The task is to identify which of 13 crystals of four elements has a band gap of 0.896 eV within 0.200 eV. Candidates are calculated one after another with LMBJ, using VASP 6.6.1. Structural relaxation was carried out with r2SCAN before the calculations reported here. The candidates are listed below together with their mean atomic masses, which are known in advance.

```
candidate   structure  mean atomic mass (u)
BaHfSb2O8       P-3m1                    57
BaHfP2O8        P-3m1                    42
AlGaInP3         Imm2                    51
BeCdGe2As4        I-4                    71
GaInCu2S4       I-42m                    55
Li2GaInS4       I-42m                    41
SrMgTi2O6       Fm-3m                    30
In2CuBiSe2      I-4m2                   110
HfSi2SnO8        Cmmm                    40
Si2SnPbO8        Cmmm                    43
Zn2AlAgS4       I-42m                    49
LiTaCu2Te4      P-42m                   103
AlGa2AsP2        Imm2                    51
```

Among crystals of four elements, earlier results indicate that the band gap is mostly smaller where the mean atomic mass is higher. This trend was used in selecting candidates.

1. A first calculation is performed for In2CuBiSe2 and yields a band gap of 0.000 eV.
2. This result is too low, so a crystal with a lower mean atomic mass is taken next: BeCdGe2As4, with a mean atomic mass of 71 u. It gives 0.889 eV.

This crystal is thus the one sought, and no further candidates were calculated. In total, two runs were made.